# Search for the strain along [010] under uniaxial stress that sets the volume per atom of Ti2V2Si3Ge (Pm)

The aim is to find the strain along [010] under uniaxial stress at which Ti2V2Si3Ge (Pm) has a volume per atom of 14.317 Å³, within 0.007 Å³. The volume per atom is calculated with PET-OMat-S in UPET. The available settings are limited to -2, -1, 0, +1 and +2 %.

At -1 %, the first run yields 14.350 Å³.

It is known that stretching a crystal usually gives it more volume. With the value so far too high, the search moves to -2 %, which yields 14.314 Å³. With this result inside the tolerance, the search is complete after two runs.